Calculations with PBEsol in the unnamed plane-wave code are used, one candidate at a time, to find which of 10 crystals of space group P4/mmm that contain carbon reaches a c-axis Drude plasma energy of 5.629 eV, allowing 0.070 eV.

Values of the Fermi velocity from earlier calculations are available for all candidates and are shown below.

```
candidate  mean Fermi velocity (×10⁵ m/s)
ZrHfCO                              7.675
TiTaC2                              6.894
ZrHfAsC                             7.315
ZrVC2                               4.044
ZrTiC2                              4.830
HfNbC2                              7.073
TiTaCN                              7.960
HfTiPC                              5.812
HfTiAsC                             5.446
HfTaC2                              7.985
```

Among crystals of space group P4/mmm that contain carbon, a higher Fermi velocity has generally gone together with a higher c-axis Drude plasma energy in earlier results, which helps to decide which candidate to try.

The calculation for TiTaCN, the first candidate, yields a c-axis Drude plasma energy of 7.507 eV.

As the result is too high, the search moves to a lower Fermi velocity and takes HfTiPC (5.812 ×10⁵ m/s), which comes out at 5.652 eV.

This meets the target of 5.629 eV within the tolerance, so this crystal is the match, after two runs.